Using VASP with HSE06, we calculate the minimum direct gap of one candidate at a time until one of the 9 crystals that contain cadmium comes within 0.090 eV of 4.031 eV. The structures used here had already been relaxed with another method, r2SCAN.

The mean atomic mass of all candidates is known beforehand and is given in the table.

```
candidate,structure,mean atomic mass (u)
ZnGa2In2CdO8,Pm,48.2
ZnCd2Hg3Te3S3,Cm,114.2
Sc3AlCd2O8,R-3m,36.8
CdHgSeS,Pmm2,106.0
Zn2CdTeSe2,P3m1,88.1
La2CdNiO6,R-3,54.5
In4CdP4Se,R3m,77.5
Zn2Cd2TeS3,P3m1,72.4
MgCdTe2,P-4m2,98.0
```

For crystals that contain cadmium, earlier results give a useful rule: the mean atomic mass and the minimum direct gap mostly move in opposite directions, so a higher mean atomic mass points to a smaller minimum direct gap. We let this guide the search. We start with Zn2Cd2TeS3. Its minimum direct gap is 0.403 eV. To bring the result up, we pick a crystal with a lower mean atomic mass, namely ZnGa2In2CdO8 at 48.2 u. The calculation gives 2.545 eV. Since we are below the target, we move to a lower mean atomic mass. The candidate is Sc3AlCd2O8 (36.8 u), and it gives 4.079 eV. This result agrees with 4.031 eV within the tolerance, and the search ends with this crystal after three runs.